### Worked example: the pressure at which Mo (bcc) reaches a given Drude plasma energy

We wish to know the pressure at which the Drude plasma energy of Mo (bcc) comes to 9.43 eV, give or take 0.07 eV. Calculations with PBEsol, carried out in Quantum ESPRESSO, will settle the question. We are restricted to the settings 0, 5, 10 and 20 GPa, since runs are possible at these and at no others.

The opening run is made at 0 GPa, and it returns 8.86 eV.

With the first run made at a limit of the range and its value too low, settings on only one side are left for consideration. 10 GPa is selected next. The result is 9.23 eV.

A straight line through the last two runs reaches the target at about 15.4 GPa. The nearest available setting is 20 GPa, which gives 9.58 eV.

Between 10 GPa and 20 GPa there are no further settings, and although their results straddle 9.43 eV, neither is close enough. We report 20 GPa as the closest, at 9.58 eV. Drawing a straight line between the two results, the target would be met at about 15.7 GPa.